**Determination of the biaxial strain in the (0001) plane that gives AlInO3 (R3c) the required minimum direct gap**

The biaxial strain in the (0001) plane is varied until the minimum direct gap of AlInO3 (R3c) equals 2.372 eV to within 0.010 eV. Each run is a calculation with PBEsol in GPAW 26.7.0. The set of admissible settings is restricted to 0, +0.75, +1.5 and +2.25 %.

Starting at 0 %, the value obtained is 2.450 eV. With the first run placed at the limit of the range and its value above the target, the choice of direction is fixed. The workflow proceeds to +1.5 %, for which the result is 2.302 eV. The straight line through the two latest results crosses the target at about +0.79 %. Accordingly, the next run is made at +0.75 %, the closest available setting. It gives 2.379 eV. This result is within the tolerance, and the search ends after three runs.

The runs described above are listed below in the order in which they were performed.

```
strain (%)  minimum direct gap (eV)
0                             2.450
1.5                           2.302
0.75                          2.379
```